This memo sets out a search for the biaxial strain in the (001) plane giving AlGa5P6 (C222) a mean nearest-neighbour distance of 2.351 Å within 0.002 Å, using r2SCAN calculations in the unnamed plane-wave code. Calculations can only be run at the following settings: -2.4, -1.2, 0, +1.2 and +2.4 %.

The first run, at 0 %, gives 2.362 Å. With the current result too high, the search moves to -1.2 %, because stretching a crystal usually moves its atoms apart. The new value is 2.351 Å. The result is within tolerance of the target of 2.351 Å, and the search closes here.